This section looks for a band gap of 0.32 eV, to within 0.06 eV, among 11 crystals of space group P-4m2 that contain arsenic. The band gap of each candidate is computed separately with rSCAN in GPAW 26.7.0. Structural relaxation was done separately, with PBEsol, before these calculations. The known mean atomic mass of the candidates is as follows.

| candidate | mean atomic mass (u) |
|---|---|
| Al4Bi3As | 101.2 |
| Ga2AsP | 61.3 |
| GaInAs2 | 83.6 |
| In2SbAs | 106.6 |
| TiAlTlAs2 | 85.8 |
| AlInAs2 | 72.9 |
| Al4AsP3 | 34.5 |
| Al2AsP | 40.0 |
| Al4Sb3As | 68.5 |
| HfAlTlAs2 | 111.9 |
| In2AsP | 83.9 |

Since earlier results for crystals of space group P-4m2 that contain arsenic mostly pair a higher mean atomic mass with a smaller band gap, the candidates are chosen accordingly.

The first candidate is HfAlTlAs2, with a band gap of 0.00 eV. The value is too low, so we turn to Al4Bi3As, whose mean atomic mass is lower at 101.2 u. Its result is 0.37 eV. This result lies within the tolerance, so this crystal is the one looked for.